Screening crystals of space group R-3m for a target volume per atom

Which of 13 crystals of space group R-3m has a volume per atom of 24.03 Å³, within 0.50 Å³? We calculate the volume per atom one candidate at a time with r2SCAN in VASP. The mean atomic mass, already known, is listed for each candidate:

| candidate | mean atomic mass (u) |
|---|---|
| LiAuBr2 | 90.9 |
| HfTi2V2N5 | 44.6 |
| In4AsP3 | 78.4 |
| YFe3 | 64.1 |
| CsPt2Se3 | 126.7 |
| Pb2BrN | 127.1 |
| Li4PbP2 | 42.4 |
| MgCdSe2 | 73.7 |
| BaSnF6 | 46.3 |
| BaCaF4 | 42.2 |
| Zn6AsP3 | 56.0 |
| Pb4TeS3 | 131.6 |
| MgPb3S4 | 96.8 |

Guided by earlier results, in which crystals of space group R-3m with a higher mean atomic mass mostly show a larger volume per atom, the search proceeds accordingly. First, In4AsP3 is calculated: 21.31 Å³. The result falls short of the target. Next is MgPb3S4, with a higher mean atomic mass of 96.8 u, which yields 24.33 Å³. This is the crystal sought, found after two runs.